Crystals that contain cobalt screened for density of states near the Fermi level

We look for a density of states near the Fermi level of 0.33 states/eV per atom, within 0.03 states/eV per atom, among 14 crystals that contain cobalt. Each candidate gets its own SCAN calculation in VASP 6.6.1.

For guidance, here is the known mean atomic mass of each candidate:

| candidate | structure | mean atomic mass (u) |
|---|---|---|
| TaCo2Ru | P4/mmm | 99.97 |
| ScHfCo4 | F-43m | 76.53 |
| LiCo2Ge | Heusler | 49.36 |
| CdCo2Ge | Heusler | 75.73 |
| FeCo3 | P4/mmm | 58.16 |
| Al2CoNi | Heusler | 42.90 |
| CoW | CsCl type | 121.39 |
| CoPdB | Fmmm | 58.72 |
| Co3Rh | P-6m2 | 69.93 |
| CoNiRuSi6 | I4mm | 43.02 |
| TaCo6Mo | P-6m2 | 78.81 |
| TiCo4W | F-43m | 77.91 |
| CoNi2Si6 | P-3m1 | 38.31 |
| FeCoB | Fmmm | 41.86 |

Earlier results for crystals that contain cobalt show that a higher mean atomic mass mostly goes with a higher density of states near the Fermi level. This guides the choice among these candidates.

We start with TaCo2Ru, which gives 0.85 states/eV per atom. Above target. We move to a lower mean atomic mass and calculate LiCo2Ge, at 49.36 u. This gives 0.37 states/eV per atom. A straight line through the last two results puts the target at a mean atomic mass of about 45.14 u. Of the remaining candidates, CoNiRuSi6 comes nearest, at 43.02 u. It gives 0.30 states/eV per atom. This crystal is the one we were looking for. The search ends after three runs.